The minimum direct gap of BeCd2HgTe4 (Pm) is to reach 0.515 eV within 0.010 eV. The biaxial strain in the (010) plane needed is found by calculations with AM05 in SIESTA. Geometries come from a relaxation with PBE. The available settings are limited to -1.5, -0.75, 0, +0.75 and +1.5 %.

At 0 % the value is 0.674 eV. Too high, direction unknown from one run. Second run at +1.5 % gives 0.522 eV. That matches 0.515 eV within tolerance, and the search stops here, after two runs.